At what biaxial strain in the (0001) plane does the band gap of Zn6CdTe4Se3 (R3m) reach 0.58 eV, within 0.01 eV? Calculations with r2SCAN in VASP 6.6.1 answer this. Calculations can be done for 0, +1, +2 and +3 % and for no other setting.

A first calculation at +3 % gives 0.68 eV. The value from the first run is too high. That run used an extreme setting, so every remaining setting lies on one side. We try +2 % next and get 0.64 eV. The last step went the right way, but not far enough. We go further, to 0 %, and get 0.57 eV. This meets the target, 0.58 eV, within the tolerance. The search took three runs.